# Mean nearest-neighbour distance across crystals that contain nickel: finding a match to the target

The search covers 11 crystals that contain nickel, looking for a mean nearest-neighbour distance of 2.0797 Å within 0.0100 Å, and each candidate is calculated individually with PET-OMat-S in UPET 0.3.1. The table below gives the mean atomic mass of each candidate, which is already available.

```
candidate	mean atomic mass (u)
Ca2CdNiO6 (P4/mmm)	34.73
Fe2CoNi5 (Pmmm)	58.01
Ti2Ni2PtSi (P2_1/m)	72.71
MnNi9Pt2 (Cmmm)	81.11
TaCoNiRu (F-43m)	99.91
NiAg2Sn (P3m1)	98.29
Al3NiCu2 (P4/mmm)	44.46
Ni3Pd3Si2Ge (Pm)	69.35
Ni3PdSiGe (P3m1)	63.87
Ti6Ga16Ni7 (Fm-3m)	62.54
NiSe (NiAs type)	68.83
```

In earlier results for crystals that contain nickel, those with a higher mean atomic mass have mostly had a larger mean nearest-neighbour distance as well, and this guides the choice here. First up is Ti2Ni2PtSi, with a result of 2.4256 Å. That is too high, so the next candidate should have a mean atomic mass that is lower: Ca2CdNiO6, with 34.73 u. It gives 2.0849 Å. Since this meets the target value 2.0797 Å, the search is finished.